The question is which of 10 crystals that contain tin has an effective electron mass of 0.225 mₑ, within 0.010 mₑ. The effective electron mass is calculated for one candidate at a time with AM05 in SIESTA.

From earlier calculations, the following values of minimum direct gap are available for the candidates:

```
candidate           minimum direct gap (eV)
Mg3ZnSn2O8 (R-3m)                     1.187
HfSnO4 (Cmmm)                         1.926
SnO2 (P6_222)                         1.706
Si2GeSnO8 (Cmm2)                      1.893
ZrGe2SnO6 (P4/mmm)                    1.555
Li2MoSnO6 (R3)                        2.106
Mg2SiSnO6 (Cm)                        2.126
NbSn2BiO6 (Amm2)                      2.213
Ba3Sn2O7 (I4/mmm)                     1.826
SiGeSn2O8 (Pmmm)                      0.468
```

Among crystals that contain tin, a larger minimum direct gap has mostly been found together with a larger effective electron mass in earlier results. The choice of the next candidate was guided by this.

A first calculation for Ba3Sn2O7 yields 0.335 mₑ.

The result is above the target. ZrGe2SnO6, whose minimum direct gap is smaller (1.555 eV), is calculated next, and 0.291 mₑ is obtained.

Fitting a straight line to the last two results gives a minimum direct gap of about 1.149 eV. So Mg3ZnSn2O8 is next, at 1.187 eV. Its result is 0.229 mₑ.

With this, the sought crystal is found, and no further candidates were calculated.